For AlBN2 (P-3m1), the pressure giving a density of 2.52 g/cm³, to within 0.02 g/cm³, was sought through a series of calculations with PBE+D3(BJ) in VASP. The runs were restricted to the following settings: 0, 1.5, 3, 4.5 and 6 GPa.

The first run, at 6 GPa, gave 2.57 g/cm³. 4.5 GPa was tried next and gave 2.51 g/cm³. It had been chosen because the value was too high and because pressure raises the density. This was within the tolerance, and the search ended. Interpolating between the runs, exactly 2.52 g/cm³ would have been reached at about 4.75 GPa.